### Finding the biaxial strain in its plane that gives MoSeS (single layer) a set electron affinity

We calculate the electron affinity of MoSeS (single layer) with r2SCAN in VASP at several values of the biaxial strain in its plane until it equals 3.919 eV within 0.040 eV. Runs are possible only at -3, -1.5, 0, +1.5 and +3 %.

The first run, at 0 %, gives 4.207 eV. The value exceeds the target. A second run at +3 %, to find the direction, gives 4.652 eV. A straight line through the last two runs reaches the target near −1.9 %. The nearest available setting, −1.5 %, gives 4.005 eV.

Not far enough yet. Further on, at −3 %, the result is 3.913 eV. This is within the tolerance of the target, so the search ends. Interpolated, the value 3.919 eV itself lies at about −2.90 %.